Task: find the pressure that gives BaSrTi2Se6 (P4/mmm) a mean nearest-neighbour distance of 2.6858 Å, within 0.0050 Å. The answer comes from MACE-MPA-0 calculations done in MACE. Only 0, 2, 4 and 8 GPa are possible as settings for the runs.

Starting at 4 GPa, the calculation gives 2.6588 Å.

The current result is too low, and pressure usually brings the atoms closer together. The search therefore continues with 2 GPa, which gives 2.6853 Å.

That meets the target within the tolerance, so the search finishes with two runs.